Goal: find one of 9 crystals that contain niobium with an elastic constant C44 of 190 GPa, within 5 GPa. Candidates are calculated one by one with PET-OMAD-S in UPET.

Earlier calculations give the formation energy of every candidate. The values are listed below.

```
candidate  structure  formation energy (eV/atom)
Ta2NbMoC2       P3m1                       −0.51
Zr3Nb2Al3   P6_3/mcm                       −0.35
ZrNb2MoN4      P-6m2                       −1.23
NbAlC2        P6_3mc                        0.12
NbAl2Ru3      P4/mmm                       −0.60
TaNbP2          R-3m                       −0.59
Ta3Nb2VN6       P321                       −1.29
TaNb2Ru3      P4/mmm                       −0.22
Ta2NbN3          P-6                       −1.31
```

Earlier results for crystals that contain niobium show that those with a higher formation energy mostly have a lower elastic constant C44. This guides the choice.

We start with ZrNb2MoN4. It gives 157 GPa. The result is below the target. Next is Ta2NbN3, whose formation energy is lower, at −1.31 eV/atom. It gives 194 GPa. This is the crystal the search looked for.